The task: find the thickness of a hydrogen-capped film with (10-10) faces at which the ionisation energy of SiGe (wurtzite) comes to 4.68 eV, within 0.01 eV. The runs use HSE06@PBE in GPAW 26.7.0. Before these calculations, the crystal structures had been relaxed with another method, PBEsol. We may pick from 6.8, 10.2, 13.6 and 16.9 Å. No other setting can be run.

First try: 16.9 Å. This gives 4.64 eV. At the end of the range, the first run gave a value that is too low. That leaves settings on one side only. Next is 10.2 Å, which gives 4.77 eV. The target lies between the results at 10.2 Å and 16.9 Å. So 13.6 Å, between the two, comes next. It gives 4.69 eV. The result matches 4.68 eV within the tolerance. We stop here.

For reference, every run is listed below in sequence.

```
thickness (Å)	ionisation energy (eV)
16.9	4.64
10.2	4.77
13.6	4.69
```